## Finding the biaxial strain in the (001) plane that gives TiVFe2 (P4/mmm) a chosen mean nearest-neighbour distance

The goal here is to find the biaxial strain in the (001) plane at which TiVFe2 (P4/mmm) has a mean nearest-neighbour distance of 2.4735 Å, within 0.0010 Å. We answer this with PBEsol, using VASP. The runs can only be made at the following settings: -1, 0, +1 and +2 %.

At −1 %, the first run gives a value of 2.4643 Å.

At this point the value is too low. It is known that stretching a crystal usually moves its atoms apart, so the search moves to 0 %. The result there is 2.4733 Å.

That is close enough to 2.4735 Å, and no further runs are needed.